### Reaching a chosen minimum direct gap in BN (P6_3/mmc) by adjusting strain along [11-20] under uniaxial stress

At which strain along [11-20] under uniaxial stress does the minimum direct gap of BN (P6_3/mmc) reach 3.34 eV, within 0.01 eV? To answer this, calculations with LDA in SIESTA are run at several settings. In answering it, we can draw only on calculations at -2, -1, 0, +1 and +2 %, the settings at which runs are possible.

Starting at +2 %, we obtain 3.22 eV. With the first setting at the end of the range giving a value that is too low, there is only one direction left in which to look. The search therefore continues with +1 %, which yields 3.26 eV. A straight line through the last two runs reaches the target at about -1.0 %. The nearest available setting is -1 %, and there the result is 3.31 eV. If the last two results are joined by a straight line, the target falls at about -2.2 %. The closest setting on offer is -2 %, which gives 3.33 eV. This lies within the tolerance of the target, so the search ends here.